## Dependence of the lattice parameter a of Pt2Ge (P-62m) on share of Ge replaced by Si

The task is to locate the share of Ge replaced by Si for which the lattice parameter a of Pt2Ge (P-62m) equals 6.53 Å, with a tolerance of 0.01 Å. All runs use PET-OMAD-S in UPET. Runs can be carried out at 0, 33.3, 66.7 and 100 %, and at no other settings.

At 0 %, the initial calculation yields 6.75 Å.
Because the opening run at the extreme end of the range already produced a value above the target, the search could move in one direction only. At 33.3 % the result was 6.65 Å.
A straight line through the last two runs reaches the target at about 73 %. The nearest available setting is 66.7 %, which gives 6.53 Å.
In total three runs were needed, as this result falls within the tolerance.